Finding the biaxial strain in the (111) plane at which HfTa3C4 (Pm-3m) reaches a given minimum optical phonon frequency

Using PBE in the unnamed code, we search for the biaxial strain in the (111) plane at which the minimum optical phonon frequency of HfTa3C4 (Pm-3m) lies within 1.0 cm⁻¹ of 143.2 cm⁻¹. Only the settings 0, +1, +2 and +3 % are open to calculation, so the search proceeds over this list alone.

Our first run is made at 0 %, and it gives 147.6 cm⁻¹.

The first run sat at the very edge of the available settings, and its value came out too high. That leaves only one direction in which to move, so the next run uses +2 %. The result is 132.1 cm⁻¹.

If the last two results are joined by a straight line, the target falls at about +0.6 %. We calculate at +1 %, the available setting nearest to it, and get 140.3 cm⁻¹.

Both neighbouring settings, 0 % and +1 %, miss the target of 143.2 cm⁻¹, one from each side, and neither comes within the tolerance. We therefore take the closer, +1 %, with 140.3 cm⁻¹. A linear estimate between the two results suggests that the target would be met at about +0.6 %, a setting not among those available.